The aim is to find, among 12 crystals of space group P4/mmm, one with a density of 15.8 g/cm³, within 0.3 g/cm³. Candidates are calculated one after the other with vdW-DF-C09 in SIESTA. The candidates and their known mean atomic masses:

```
candidate,mean atomic mass (u)
Ba2SnPbO6,70
Al2NiOs,76
SrNb2SnO6,49
InCuAu2,143
Sr2HfTiO6,50
ZnCu2WO4,55
InAs,95
Al3Cu2Rh,52
Sr2HfPbO6,66
ZnNiCu2,63
ZnNiPt2,129
CdCuO2,52
```

Earlier results for crystals of space group P4/mmm show that those with a higher mean atomic mass mostly have a higher density. This guides the choice of candidates.

For ZnCu2WO4, the first candidate, the density is 9.0 g/cm³. The result falls short of the target. Next comes ZnNiPt2, whose mean atomic mass is higher at 129 u. Result: 15.9 g/cm³. The crystal meets the criterion, so no further candidate is needed. Total: two runs.